At which share of S replaced by Se does the bulk modulus of S (Pm-3m) reach 91 GPa, within 1 GPa? This question is answered by calculations with LDA in VASP. The setup permits calculations at 0, 25, 50, 75 and 100 %, and no other values can be chosen.

We begin at 75 % and obtain 89 GPa. The value is below the target, and one run alone does not indicate the direction of change. A second run at 25 % gives 97 GPa.

Since the results at 25 % and 75 % enclose the target, 50 % is chosen next. The value there is 92 GPa. This agrees with the target of 91 GPa within the tolerance, which concludes the search after three runs.